### A scan over the biaxial strain in the (001) plane to reach a wanted band gap for BaNaZrBiO6 (F-43m)

Using GPAW with RPBE, we search for the biaxial strain in the (001) plane at which BaNaZrBiO6 (F-43m) has a band gap of 1.51 eV, to within 0.01 eV. All calculations start from structures relaxed earlier with PBEsol. Runs can be done at -0.5, 0, +0.5 and +1 %, but not at any setting in between or beyond.

At −0.5 %, the first result is 1.66 eV. The first run used the setting at one end of the range, and its value came out too high. That leaves only settings on one side, so the next run uses 0 %. It gives 1.59 eV. Drawing a straight line through the last two points puts the target near +0.57 %, so we run at +0.5 %, the closest setting available, and get 1.51 eV. That is close enough to the target of 1.51 eV, so the search ends after three runs.